Which of 15 crystals of space group Cm has a band gap of 3.4 eV, within 0.1 eV? We calculate the band gap with r2SCAN in the unnamed plane-wave code, one candidate at a time. The crystal structures used here come from an earlier relaxation with PBE.

The following table lists the mean atomic mass of each candidate, which is known beforehand.

| candidate | mean atomic mass (u) |
|---|---|
| AlGa2In3Sb6 | 103 |
| AlGa5N6 | 38 |
| Sc2Ta2AgAu | 126 |
| AlGaIn3Sb3N2 | 83 |
| Ti2Nb3VN6 | 42 |
| Ti4SN4O | 30 |
| Na4SiGeSO5 | 25 |
| GaIn5As6 | 91 |
| HfTiGe2O8 | 42 |
| AlGa2In3P6 | 58 |
| AlGa2In3As6 | 80 |
| TaNb3Sb4 | 118 |
| CdHgS2 | 94 |
| GaIn5N6 | 61 |
| HfTiO4 | 48 |

The choice of the next candidate follows a trend seen in earlier results for crystals of space group Cm: a higher mean atomic mass mostly comes with a smaller band gap.

We take GaIn5As6 first and obtain a band gap of 0.0 eV.

This result is too low, so we turn to a crystal with a lower mean atomic mass: Na4SiGeSO5, whose mean atomic mass is 25 u. It gives 3.3 eV.

With this crystal the search reaches its goal. It takes two runs in all.